**Setting the volume per atom of TiNb3Al2C2 (P3m1) by biaxial strain in the (0001) plane**

We looked for the biaxial strain in the (0001) plane that brings the volume per atom of TiNb3Al2C2 (P3m1) to 14.77 Å³ (tolerance 0.03 Å³), calculating with PET-MAD-S 1.6 in UPET. Calculations can only be run at the following settings: -1.2, 0, +1.2 and +2.4 %.

We started at 0 %, which gives 14.32 Å³.

The value so far is too low. Since stretching a crystal usually gives it more volume, the next run uses +2.4 %, which gives 14.76 Å³. Close enough to 14.77 Å³, so the search is complete.